Search among crystals that contain germanium for a crystal with a given minimum direct gap

Calculations with PBEsol0 in VASP were run on one candidate at a time to find which of 8 crystals that contain germanium had a minimum direct gap of 3.647 eV, within 0.040 eV. Structural relaxation had been done earlier with rev-vdW-DF2, and those structures were used as input. The candidates and their known mean atomic mass were as follows.

```
candidate	structure	mean atomic mass (u)
Sc2Ge2Te5	P-3m1	97.0
Sc2Ge2S5	P-3m1	43.9
Ge2Sn2Se3S	Pm	81.5
GeSnS2	Pmn2_1	63.9
GeSnO2	Cmc2_1	55.8
Ge2Sb2Te5	P-3m1	114.1
Sc2Ge2Se5	P-3m1	70.0
ScGe2SbTe5	P3m1	105.6
```

Candidates were picked using a trend seen in earlier results for crystals that contain germanium, where those with a higher mean atomic mass mostly showed a smaller minimum direct gap. The first calculation, for Ge2Sn2Se3S, gave 1.979 eV. To bring the value up toward the target, GeSnO2 was taken next for its lower mean atomic mass of 55.8 u. The result was 3.639 eV. This crystal was accepted as the one sought, which ended the search.